Candidates: 10 crystals that contain zinc. Wanted: a band gap of 3.44 eV, tolerance 0.10 eV. The band gap is computed candidate by candidate with r2SCAN in VASP. The crystal structures were relaxed beforehand with PBEsol. Known mean atomic mass of each candidate:

```
candidate       structure  mean atomic mass (u)
Mg5ZnHg4Te6S4          Pm                 94.16
Zn2AuSbO4            P2/m                 64.19
MgZnSiO4       I2_12_12_1                 25.97
ZnSnSe2              R-3m                 85.51
MgZnSn2O6              R3                 42.31
Zn3Be2SeS4            R3m                 42.14
ZnHgSe2                P2                105.98
Mg2ZnCdS4            C2/m                 44.33
ZnPbTe2               R3m                131.94
Mg2Zn2Te3S             Pm                 74.28
```

Earlier results for crystals that contain zinc show a trend. Those with a higher mean atomic mass mostly have a smaller band gap. This guides the choice of the next candidate. First: Mg5ZnHg4Te6S4. Result: 0.00 eV. Too low. So the next pick has a lower mean atomic mass. MgZnSiO4, with 25.97 u, gives 4.12 eV. Linear estimate from the last two results: mean atomic mass of about 37.22 u. Nearest remaining candidate: Zn3Be2SeS4, 42.14 u. Result: 3.38 eV. This is the crystal that was looked for. The search ends here.